Search among films with (11-20) faces for a target electron affinity

Which of 14 films with (11-20) faces has an electron affinity of 3.79 eV, within 0.10 eV? The electron affinity is calculated for one candidate at a time with r2SCAN in VASP. Geometries were taken from a prior relaxation with PBE. From earlier calculations, the band gap values are as follows.

```
candidate	crystal structure	film	band gap (eV)
TlSbTe2(11-20)	R-3m	11.2 Å	0.2
GeTe(11-20)	R3m	16.9 Å	0.8
Si2GeSn(11-20)	P3m1	4.1 Å, H-capped	3.0
Al2Ga2InAs5(11-20)	R3m	8.2 Å	1.4
AlInP2(11-20)	R3m	10.1 Å	1.4
GaInTe2(11-20)	R-3m	8.6 Å	0.3
Mg2SeS(11-20)	R3m	6.2 Å	3.3
Ca2Zn2SeS3(11-20)	P3m1	4.2 Å	3.2
CsRbI2(11-20)	–	11 Å, Rb at the surface	4.1
SnPb2SeS2(11-20)	P3m1	6.4 Å	0.6
K2HCl(11-20)	R-3m	6.4 Å	3.4
SnGeSiC(11-20)	P3m1	7.5 Å	0.3
ZnCd2SeS2(11-20)	P3m1	8.3 Å	2.1
In5As3P2(11-20)	R3m	4.3 Å	2.0
```

Among films with (11-20) faces, a larger band gap mostly goes with a smaller electron affinity, according to earlier results. The search uses this.

1. Starting with K2HCl(11-20) gives an electron affinity of 0.60 eV.
2. The value is below the target, so TlSbTe2(11-20) comes next. Its band gap, 0.2 eV, is smaller, and its result is 4.27 eV.
3. The straight line through the last two results reaches the target at a band gap of about 0.6 eV, and SnPb2SeS2(11-20) (0.6 eV) is closest among those left. It gives 3.84 eV.

It matches the target of 3.79 eV. Search complete after three runs.